From 12 crystals that contain tellurium, a crystal with a longitudinal speed of sound of 3.72 km/s, within 0.05 km/s, was sought. Each candidate was calculated individually with PBE in the unnamed code.

The following table gives the mean atomic mass of each candidate, which was available beforehand.

<table>
<tr><th>candidate</th><th>structure</th><th>mean atomic mass (u)</th></tr>
<tr><td>In2Te5</td><td>I4/m</td><td>123.9</td></tr>
<tr><td>Mg3TeS2</td><td>P3m1</td><td>44.1</td></tr>
<tr><td>Na4MgTe2Cl2</td><td>I4/mmm</td><td>49.2</td></tr>
<tr><td>Ga2HgTe4</td><td>I-4</td><td>121.5</td></tr>
<tr><td>Cd6TeSeS4</td><td>C222</td><td>84.1</td></tr>
<tr><td>Ga2Te3</td><td>Cc</td><td>104.4</td></tr>
<tr><td>MgZnCdTe3</td><td>P3m1</td><td>97.5</td></tr>
<tr><td>Cd2Hg3Te3Se2</td><td>Cm</td><td>136.7</td></tr>
<tr><td>Sn4Te2SeS5</td><td>Cm</td><td>80.8</td></tr>
<tr><td>GePb4Te2Se3</td><td>Cm</td><td>139.4</td></tr>
<tr><td>Pb4Te2SeS</td><td>P2/m</td><td>149.4</td></tr>
<tr><td>Pb3Te2S</td><td>P-3m1</td><td>151.5</td></tr>
</table>

Earlier results for crystals that contain tellurium showed that those with a higher mean atomic mass mostly had a lower longitudinal speed of sound. This guided the choice of candidates.

The search began with MgZnCdTe3, which gave 3.41 km/s.

The next candidate, Sn4Te2SeS5, was chosen for its lower mean atomic mass of 80.8 u, because the previous value was too low. It gave 3.33 km/s.

With Sn4Te2SeS5, the value departed from the target, contrary to the guide. Since the mean atomic mass was evidently not the only influence, more candidates were tried. Since the value fell short of the target, the next candidate had a lower mean atomic mass. This was Na4MgTe2Cl2 (49.2 u), which gave 3.70 km/s.

With this result, the crystal that was looked for had been found.